Search for a target bulk modulus in a set of crystals that contain indium

The aim is to find, among 15 crystals that contain indium, a crystal whose bulk modulus is 132 GPa to within 1 GPa. Candidates are calculated one after another using PBE+D3(BJ) in the unnamed plane-wave code. Values of the mean nearest-neighbour distance, known from earlier calculations, are listed for all candidates below.

```
candidate          mean nearest-neighbour distance (Å)
In4Se3S3 (P2/m)                                 2.6267
GaInS2 (P-6m2)                                  2.4418
In6Te2SeS3 (Cm)                                 2.6372
In8TeSe6S (R3m)                                 2.6465
ScInSiS (P3m1)                                  2.5604
Ga3InSe4 (P3m1)                                 2.5125
In2O3 (Fdd2)                                    2.1268
GaIn3Se2S2 (P3m1)                               2.5552
In2TeSe (R3m)                                   2.7553
In4Te3S (Pm)                                    2.7302
In6TeSe3S2 (Cm)                                 2.6270
Ga2In2Se3S (P3m1)                               2.5408
Ga3InS4 (P3m1)                                  2.3925
Ga3InTeSe3 (P3m1)                               2.5422
GaIn3TeSe3 (Cm)                                 2.6127
```

The selection is guided by a trend seen in earlier results for crystals that contain indium: those with a larger mean nearest-neighbour distance tend to have a lower bulk modulus.

1. The search starts with GaInS2, and the result is 31 GPa.
2. The result is too low, so a crystal with a smaller mean nearest-neighbour distance is taken next: In2O3, with a mean nearest-neighbour distance of 2.1268 Å. It gives 133 GPa.

With this result inside the tolerance, the crystal is identified and the search stops.